### Adjusting biaxial strain in the (0001) plane to reach a target in-plane stress in MgGeN2 (R3m)

We want the biaxial strain in the (0001) plane at which MgGeN2 (R3m) has an in-plane stress of −4.175 GPa, with a tolerance of 0.500 GPa. Each run is a MACE-MPA-0+D3(BJ) calculation in MACE 0.3.16. Only the following settings can be used in a run: -1.6, -0.8, +0.8 and +1.6 %.

The first run, at +1.6 %, gives 4.654 GPa.

The next run uses +0.8 % and gives 2.405 GPa. This choice follows from two facts: the value so far is too high, and more stretching needs more tensile stress.

A linear estimate from the last two runs puts the target near −1.54 %. We use the closest available setting, −1.6 %. It gives −5.125 GPa.

Between −1.6 % and +0.8 % the result passes the target. The run at −0.8 %, inside this range, gives −2.509 GPa.

Here the search stops without success. The closest result is −5.125 GPa, from −1.6 %. It is one of two neighbouring settings, −1.6 % and −0.8 %, whose results lie on either side of the target of −4.175 GPa. Neither is within the tolerance. A straight line between these two results meets the target at about −1.31 %.